Target maximum zone-centre phonon frequency without LO shift among crystals that contain aluminium

Which of 13 crystals that contain aluminium has a maximum zone-centre phonon frequency without LO shift of 716.28 cm⁻¹, to within 20.00 cm⁻¹? Calculations with PBEsol in Quantum ESPRESSO 7.5, one candidate at a time, answer this. We already have the volumes per atom of all the candidates from earlier work:

```
candidate      structure  volume per atom (Å³)
Al3InAs4           P-43m                  24.1
AlCo             WC type                  11.9
AlBAs2             P-4m2                  18.0
ScAl5N6            P-4m2                  11.1
ScAlGa2N4          P-4m2                  11.8
LiAl3         Cu3Au type                  16.0
KAlSiO4             P6_3                  14.4
AlBAsN              P3m1                  12.4
NaAlSi            P4/nmm                  20.5
Al2GaSb2As          Imm2                  26.8
ZrTiTaAl5         P4/mmm                  16.5
ZnAlPt      half-Heusler                  16.9
YSc2Al2N5           R-3m                  10.6
```

The choice is guided by earlier results for crystals that contain aluminium, in which candidates with a larger volume per atom mostly have a lower maximum zone-centre phonon frequency without LO shift.

Starting with AlBAs2, the result is 606.15 cm⁻¹.

Too low, then, so we look for a smaller volume per atom and pick ZrTiTaAl5 (16.5 Å³). The result is 319.19 cm⁻¹.

Contrary to the rule of thumb, ZrTiTaAl5 takes us further from the target. The volume per atom evidently does not decide everything, and we carry on. Since the value is too low, a crystal with a smaller volume per atom comes next. That is YSc2Al2N5, at 10.6 Å³, and it yields 703.02 cm⁻¹.

This is the crystal we were looking for, so the search ends here.